Sought: which of 11 crystals that contain phosphorus has a minimum direct gap of 2.53 eV, within 0.08 eV. The minimum direct gap is calculated with r2SCANh in VASP 6.6.1, one candidate at a time. Prior to these calculations, all structures had been relaxed with r2SCAN. Known in advance for all candidates is the mean atomic mass, given in the following table.

\begin{tabular}{lr}
\hline
candidate & mean atomic mass (u) \\
\hline
Al4PN3 (Pm) & 22.62 \\
AgPO3 (R-3) & 37.37 \\
RbCdP (P4/nmm) & 76.28 \\
NaMgP (P4/nmm) & 26.09 \\
KInP2S7 (C2) & 40.03 \\
Al3BP2N2 (P-4m2) & 22.71 \\
In4AsP3 (P-43m) & 78.39 \\
In4SbP3 (P-43m) & 84.25 \\
CdSiAsP (I2\_12\_12\_1) & 61.60 \\
Ga3In2As4P (R3m) & 76.95 \\
Ga2AsP (P-4m2) & 61.34 \\
\hline
\end{tabular}

Previous results for crystals that contain phosphorus indicate that a higher mean atomic mass mostly comes with a smaller minimum direct gap. Candidates were chosen with this in mind.

1. A first calculation, for In4SbP3, gives 0.78 eV.
2. Since the last value falls short of the target, a candidate with a lower mean atomic mass is chosen. NaMgP (26.09 u) gives 2.80 eV.
3. From a straight line through the two latest results, a mean atomic mass of about 33.86 u is expected to meet the target. AgPO3, with 37.37 u, is nearest among the remaining ones. Result: 2.51 eV.

The crystal sought has been found.